Search over shear strain between [100] and [001] for a target minimum direct gap in SiGe5N8 (I-4)

Goal: a minimum direct gap of 1.992 eV (within 0.010 eV) for SiGe5N8 (I-4), reached by changing the shear strain between [100] and [001]. Calculations were done with PBE in Quantum ESPRESSO 7.5. Runs were only possible at 0, +2.25, +4.5 and +6.75 %.

The search began at 0 %. The result was 2.041 eV.

After the first run at the end of the range gave too high a value, the only settings left were on one side of it. We ran +4.5 % next. The result was 1.895 eV.

A straight line through the last two runs reached the target at about +1.5 %. The nearest available setting was +2.25 %, which gave 1.998 eV.

This was close enough to 1.992 eV, which ended the search after three runs.

All runs described above are listed below in the order in which they were made.

| strain (%) | minimum direct gap (eV) |
|---|---|
| 0 | 2.041 |
| 4.5 | 1.895 |
| 2.25 | 1.998 |